The goal is a formation energy of −2.957 eV/atom, with a tolerance of 0.050 eV/atom. We go through 10 crystals that contain tantalum one at a time and calculate the formation energy with PBEsol in GPAW.

For each candidate, earlier calculations supply the volume per atom, shown in the table that follows.

```
candidate         volume per atom (Å³)
TaMoCO (P3m1)                   10.705
TaWMo (P3m1)                    16.119
TaNbCS (Imm2)                   13.166
Li2HfTa (Pmm2)                  18.602
TaAlO4 (C2/c)                    9.441
ZrTaC2 (P-6)                    13.114
Hf2Ta (P3m1)                    20.152
TaNbRh6 (P4/mmm)                14.302
TiTa2C3 (P-3m1)                 10.652
TaSiGe2 (R3m)                   22.558
```

The choice follows a trend in earlier results for crystals that contain tantalum: where the volume per atom is larger, the formation energy is mostly higher as well.

First, we calculate TiTa2C3 and obtain −0.787 eV/atom. Since the value is too high, the next choice is TaAlO4, with a smaller volume per atom of 9.441 Å³. The calculation returns −2.924 eV/atom. This meets the target of −2.957 eV/atom, and the search stops after two runs.